AlGa3O6 (Cm): finding the strain along [010] under uniaxial stress that gives a wanted uniaxial stress

We looked for the strain along [010] under uniaxial stress at which the uniaxial stress of AlGa3O6 (Cm) comes to -2.746 GPa, allowing a tolerance of 0.500 GPa. Each run used PET-MAD-S 1.6+D3(BJ) in UPET. Calculations are available only at the following settings: -1.6, -0.8, +0.8 and +1.6 %.

A first calculation at +0.8 % yields 2.326 GPa. The value so far is too high. Since more stretching needs more tensile stress, the next setting to try is -1.6 %, which gives -5.030 GPa.

A straight-line estimate through the last two runs lands at about -0.85 %. Since -0.8 % is the nearest available setting, that was run next, giving -2.460 GPa. This is within the tolerance of the target, so the search stops here after three runs.

The runs described in this entry are summarised below, in the order in which they were run.

| strain (%) | uniaxial stress (GPa) |
|---|---|
| 0.8 | 2.326 |
| -1.6 | -5.030 |
| -0.8 | -2.460 |